This search covers 11 crystals that contain aluminium and targets an effective hole mass of 2.5 mₑ within 0.1 mₑ. The effective hole mass is calculated for each candidate in turn, with r2SCAN in GPAW 26.7.0. All structures had been relaxed with PBE before these calculations.

From earlier calculations, the candidates have the following values of band gap.

```
candidate	structure	band gap (eV)
Al3In3As4P2	C222	1.29
LiAlO2	P4_12_12	5.32
Al2Ga2AsP3	Cm	1.66
ScAlGa2N4	P3m1	2.89
Al2GaInP4	P-4m2	1.93
Al4Sb2AsP	Fmm2	1.16
Al6AsP5	P31m	2.26
Al2Ga2Sb3As	Cm	0.63
Al3AsP2	Pmm2	1.63
Al2GaBAs4	Pm	0.70
Al5BN6	R3	4.95
```

In earlier results for crystals that contain aluminium, candidates with a larger band gap were mostly those with a larger effective hole mass. This informs which one we try next.

1. Al2Ga2AsP3 comes first, and its effective hole mass is 0.3 mₑ.
2. The result is below the target. Next is LiAlO2, with a larger band gap of 5.32 eV, giving 2.6 mₑ.

This crystal fits the search, and no further candidates need to be checked.